The aim is to find the strain along [1-100] under uniaxial stress at which AlGa2AsP2 (P3m1) has a volume per atom of 20.91 Å³ (tolerance 0.02 Å³). Calculations were run with PBEsol in VASP 6.6.1. The available settings are limited to -2, -1, 0, +1 and +2 %.

At 0 %, the starting point, the result is 21.02 Å³. The current value is too high, and stretching a crystal usually gives it more volume. The search therefore continued with -1 %, which produced 20.91 Å³. This meets the target within the tolerance, and the search finished after two runs.